### Screening crystals that contain lead for a target formation energy

Using PBE in the unnamed code, candidates from 12 crystals that contain lead are calculated one after another to find a formation energy of −0.5589 eV/atom, within 0.1000 eV/atom. For each candidate, the volume per atom is already known from earlier calculations:

```
candidate      structure  volume per atom (Å³)
TiSnPb2O6           Pmm2                 13.84
Zn3CdHgPbSe6          Cm                 27.10
HfAl2PbO6         P4/mmm                 10.43
K2SnPbBr6         P4/mmm                 41.58
MgCdSn2PbS5         I4mm                 23.54
Ca4SnPbO8           P2/m                 13.84
GePb2              I-4m2                 36.85
SrZr2PbO6         P4/mmm                 14.59
Si4Ge5Pb2C          P3m1                 22.95
RuSnPb2O6         P4/mmm                 13.35
Pb4Te2SeS             C2                 32.50
NaLaTi4Pb2O12      P-42m                 12.15
```

The choice draws on earlier results for crystals that contain lead: those with a larger volume per atom mostly show a higher formation energy.

Starting with GePb2, the calculation gives 0.2668 eV/atom. With the result too high, Zn3CdHgPbSe6 is chosen for its smaller volume per atom of 27.10 Å³. It yields −0.5192 eV/atom. With this result, the crystal sought has been found.